This example shows how to search 9 crystals of space group I-4m2 for a band gap of 1.5 eV, to within 0.1 eV, by calculating the band gap of one candidate at a time with LDA in ABINIT. Before these calculations, the crystal structures were relaxed with a different method, r2SCAN. The mean atomic mass is already known for all the candidates. It is listed below.

```
candidate  mean atomic mass (u)
YTaO4                     55.64
Al2InAs3                  65.59
Al2InP3                   43.62
Al2InSb3                  89.01
Ga2CuSbS2                 64.81
AlIn4Sb5                 109.51
Ga2CuAsS2                 57.01
AlIn4P5                   64.11
Ga3B2N5                   30.08
```

Among crystals of space group I-4m2, a higher mean atomic mass has mostly gone with a smaller band gap in earlier results, and this helps us decide what to try next.

1. Our first calculation is for AlIn4P5, and it gives 0.8 eV.
2. That falls short of the target, so we choose a candidate with a lower mean atomic mass, namely Al2InP3 at 43.62 u. The calculation gives 1.5 eV.

That is close enough to the target of 1.5 eV, so the search ends with this crystal.